Goal: a substitution energy of 0.98 eV ± 0.10 eV among 11 aluminium-doped crystals. Candidates are calculated one by one (r2SCAN, VASP). The table lists the change in volume per atom of every candidate, as known from earlier calculations.

| candidate | crystal structure | defect | change in volume (%) |
|---|---|---|---|
| Si5Ge7 | R3 | Al-doped, cell of 24 atoms | 0.97 |
| Si7Ge | I-42m | Al-doped, cell of 32 atoms | 0.86 |
| PbO2 | P4_2/mnm | Al-doped, cell of 24 atoms | -4.61 |
| GaW3 | Pm-3n | Al-doped, cell of 32 atoms | 0.03 |
| Si3N4 | I-43d | Al-doped, cell of 28 atoms | 1.53 |
| Ag | fcc | Al-doped, cell of 27 atoms | -0.35 |
| BeSnAs2 | I-42d | Al-doped, cell of 32 atoms | -1.53 |
| SiSnC2 | R3m | Al-doped, cell of 28 atoms | -2.19 |
| Si2GeSn | Pmm2 | Al-doped, cell of 24 atoms | 0.70 |
| GaIn3As4 | R3m | Al-doped, cell of 32 atoms | 0.09 |
| WSnO5 | C2 | Al-doped, cell of 28 atoms | -2.60 |

Guide: for aluminium-doped crystals, earlier results show a higher substitution energy mostly where the change in volume per atom is larger.

Al-doped Ag comes first and yields -0.07 eV.

The result is too low. Al-doped Si5Ge7, with the larger change in volume per atom of 0.97 %, follows and gives 0.45 eV.

Too low, hence Al-doped Si3N4, with change in volume per atom 1.53 %, which is larger. It gives 1.03 eV.

The result meets 0.98 eV within the tolerance, and this crystal is the one looked for.